**Finding the pressure at which Ti3SiC2 (P6_3/mmc) reaches a target density**

Sought: the pressure that brings the density of Ti3SiC2 (P6_3/mmc) to 4.60 g/cm³, within 0.01 g/cm³. Each run uses PET-OMat-S in UPET. Only the settings 0, 1.5, 3 and 6 GPa are available for calculation, and no values in between can be run.

First, 0 GPa: the run gives 4.47 g/cm³. It is known that pressure raises the density. Because the current value is too low, the next run used 1.5 GPa and obtained 4.51 g/cm³. By a straight line through the last two runs, the target lies at about 4.9 GPa. Taking the nearest setting, 6 GPa, the result is 4.61 g/cm³. Since the result is within the tolerance, the search ends.